The biaxial strain in the (001) plane is adjusted until the band gap of Ba2ZrTiO6 (Fm-3m) lies within 0.01 eV of 3.70 eV. Each run uses G0W0@PBE as implemented in VASP 6.6.1. Each crystal structure had first been relaxed using PBEsol. The available runs cover the settings 0, +0.5, +1 and +1.5 %. No other setting can be run.

A first calculation is made at +1.5 %. It yields 3.65 eV. The first run was made at an extreme setting. Its result was too low. This left only the settings on one side as candidates. The next choice was +0.5 %, which gave 3.75 eV. A linear estimate puts the target at roughly +1.00 %. The nearest setting, +1 %, gives 3.70 eV. The target was 3.70 eV, and this result lies within the tolerance. The search therefore ends.